Which of 10 crystals of space group C2/m has a formation energy of −2.16 eV/atom, within 0.07 eV/atom? We calculate the formation energy for one candidate at a time, using MACE-MPA-0+D3(BJ) in MACE.

We start from values found in earlier calculations. The following table gives the volume per atom for each candidate.

\begin{tabular}{lr}
\hline
candidate & volume per atom (Å³) \\
\hline
Mg4ZrTiO8 & 11.377 \\
Mg2SiGeO6 & 8.711 \\
AlInCu2O4 & 12.024 \\
Bi4PClO4 & 19.067 \\
ZrZnO3 & 13.629 \\
MgZn4O5 & 9.839 \\
Bi2Sb2Te3Se3 & 30.139 \\
TiGe3O8 & 9.762 \\
Ti2Sn3S10 & 20.637 \\
Si3GeO8 & 8.345 \\
\hline
\end{tabular}

Earlier results for crystals of space group C2/m show that those with a larger volume per atom mostly have a higher formation energy. We use this to guide the choice.

We begin with Ti2Sn3S10. Its formation energy comes out as −0.86 eV/atom. We are above the target, so the next crystal should have a smaller volume per atom. MgZn4O5 fits, with 9.839 Å³, and gives −1.78 eV/atom. That is too high, so next we pick a crystal with a smaller volume per atom: Si3GeO8, at 8.345 Å³. It gives −2.64 eV/atom. A linear estimate from the last two results points to a volume per atom of about 9.179 Å³. Among the remaining crystals, Mg2SiGeO6 is closest at 8.711 Å³, and it yields −2.54 eV/atom. Too low. To bring the value up, we move to a larger volume per atom. The next candidate is TiGe3O8 with 9.762 Å³, and it gives −2.20 eV/atom. We are now within the tolerance, so this is the crystal the search was meant to find.